# Selection of a crystal with a given band gap from films that contain aluminium

The question is which of 16 films that contain aluminium has a band gap of 1.42 eV, within 0.10 eV. The band gap is calculated for one candidate at a time with PBEsol in VASP 6.6.1. The mean nearest-neighbour distance of each candidate, known from earlier calculations, is listed in the table below.

| candidate | crystal structure | film | mean nearest-neighbour distance (Å) |
|---|---|---|---|
| Al3CoNiCu(010) | Amm2 | 4.1 Å | 2.458 |
| Al3Ir(11-20) | R-3m | 4.3 Å | 2.586 |
| Al2GaCo2(11-20) | P3m1 | 8.0 Å | 2.388 |
| AlGa2As3(11-20) | – | 8 Å, As at the surface | 2.438 |
| YAl(110) | CsCl type | 12.6 Å | 3.073 |
| Al7Cu(110) | Pmmm | 11.4 Å | 2.714 |
| AlIn3N4(11-20) | P3m1 | 3.4 Å | 1.952 |
| AlGaO3(100) | C2/m | 5.8 Å | 1.839 |
| AlAuSn2(11-20) | P-3m1 | 9.0 Å | 2.704 |
| Ga3AlN4(010) | Cm | 6.3 Å | 1.857 |
| GaAlSb2(11-20) | P3m1 | 4.3 Å | 2.609 |
| Al2Si2O7(001) | C2/c | 8.8 Å | 1.643 |
| AlAs(110) | – | 14 Å, As at the surface | 2.446 |
| AlCu(110) | – | 8 Å, Al at the surface | 2.561 |
| AlInSbAs(11-20) | P3m1 | 8.6 Å | 2.541 |
| AlGaInAs3(010) | Imm2 | 6.2 Å | 2.494 |

Previous calculations on films that contain aluminium mostly show a smaller band gap for those with a larger mean nearest-neighbour distance. The search was guided accordingly.

First, Al2GaCo2(11-20) is tried, giving 0.00 eV. The value lies below the target, and a candidate with a smaller mean nearest-neighbour distance is taken: AlIn3N4(11-20) (1.952 Å), which gives 1.34 eV. With this, the sought crystal is found, and no further candidates were calculated.